The question is which of 11 crystals of space group R3m reaches an electronic permittivity of 19.662, within 0.400. We answer it by calculating one candidate after the other with PBEsol in VASP 6.6.1.

For each candidate, the table lists the band gap from earlier calculations.

```
candidate,band gap (eV)
YAsO3,4.1
NaAsSe2,0.5
ZrGe2SnO6,2.2
Al4GaP5,1.4
TlNO3,3.0
NaPTeSe,0.6
ZnBeS2,2.7
ScAl2GaN4,1.3
Tl3SbO3,1.1
MgAlGaO4,2.9
MgGaInO4,2.1
```

To choose the next candidate, we use a trend seen in earlier results for crystals of space group R3m: where the band gap is larger, the electronic permittivity is mostly lower.

The first candidate is YAsO3, and its electronic permittivity comes out as 3.491. The result is below the target. We therefore try NaPTeSe, with a smaller band gap of 0.6 eV, and obtain 19.625. That is close enough to the target of 19.662, so this crystal is our answer.